To establish the biaxial strain in the (010) plane that gives MgZnO2 (Cm) a volume per atom of 12.082 Å³, within 0.020 Å³, a series of PBEsol calculations is run in Quantum ESPRESSO. Calculations are available only at -1, 0, +1 and +2 %.

The search begins at 0 %, where the result is 11.838 Å³. The value obtained so far is too low. Since stretching a crystal usually gives it more volume, the next setting is +2 %, which gives 12.073 Å³. This is within the tolerance of the target, and the search ends here.